## Choosing the pressure that gives La2CuO4 (I4/mmm) a wanted volume per atom

At which pressure does the volume per atom of La2CuO4 (I4/mmm) come to 12.93 Å³, within 0.01 Å³? This is answered with calculations in the unnamed code, using PBEsol. We can run calculations at the following settings only: 0, 0.3, 0.7, 1.5 and 3 GPa.

At 0.7 GPa, the first run gives 13.11 Å³.

At this point the value is too high. The relevant fact is that pressure lowers the volume per atom. This points to 3 GPa as the next setting. The run gives 12.93 Å³.

This is within the tolerance of the target. The search stops here.